At what share of As replaced by P does the lattice parameter a of GaAlAs2 (Cm) reach 6.871 Å, to within 0.004 Å? We answer this with calculations using GFN1-xTB in tblite. Calculations are possible at 0, 33.3, 50 and 83.3 %, but not at any setting in between.

Starting at 0 %, we obtain 6.944 Å.

At the extreme setting the value is too high. With no setting further out to try, the search has to continue on the opposite side, and 50 % is the next candidate. Its result is 6.873 Å.

That is within the tolerance, so the search finishes after two runs.